Locating the biaxial strain in the (100) plane at which YB3O6 (Ibam) attains a prescribed band gap

We ask what biaxial strain in the (100) plane brings the band gap of YB3O6 (Ibam) to 5.772 eV, allowing a deviation of 0.010 eV. The answer is sought through calculations with r2SCAN in VASP. Only the settings -2.4, -1.2, 0, +1.2 and +2.4 % are open to calculation, which means that the value in question has to be located within this fixed set.

A first calculation at 0 % yields 5.643 eV.

This is too low, and since a single run does not show which way to go, a second run is made at +1.2 %. It gives 5.584 eV.

The last two runs, joined by a straight line, suggest that the target is reached at about -2.6 %. We therefore take -2.4 %, the nearest setting, and obtain 5.767 eV.

This lies within the tolerance, and the search ends here.